**Search over share of Na replaced by Rb for a target density of NaH (rock salt)**

For NaH (rock salt), the share of Na replaced by Rb is sought at which the density equals 2.373 g/cm³ to within 0.060 g/cm³. The runs were made in VASP with PBE. The choice of setting is confined to 0, 25, 50, 75 and 100 %, as runs cannot be performed anywhere else.

A first run was made at 100 %, giving 2.596 g/cm³. The first run was made at an end of the available range, and the value obtained was too high. Only settings on one side therefore remain, and 50 % is used next. A value of 2.104 g/cm³ is obtained. According to a straight line through the last two points, the target lies at about 77 %. A run at the nearest setting, 75 %, yielded 2.368 g/cm³. This agrees with the target of 2.373 g/cm³ within the tolerance. The search is therefore completed, after three runs.